Aim: find the biaxial strain in the (0001) plane at which Zn2CdHgS4 (P3m1) has a volume per atom of 22.66 Å³, within 0.05 Å³. Method: PBEsol, run in GPAW. No setting other than -1.2, 0, +1.2 and +2.4 % can be run.

The first run, at 0 %, gives 22.03 Å³.

So far the result is too low. It is known that stretching a crystal usually gives it more volume. The search therefore moves to +1.2 %, which gives 22.36 Å³.

A straight line through the two latest points meets the target at roughly +2.3 %. Next is +2.4 %, the nearest available, giving 22.69 Å³.

That meets the target of 22.66 Å³ within the tolerance, so no further runs are needed.

Each run is listed below in the order it was done.

\begin{tabular}{lr}
\hline
strain (\%) & volume per atom (Å³) \\
\hline
0 & 22.03 \\
1.2 & 22.36 \\
2.4 & 22.69 \\
\hline
\end{tabular}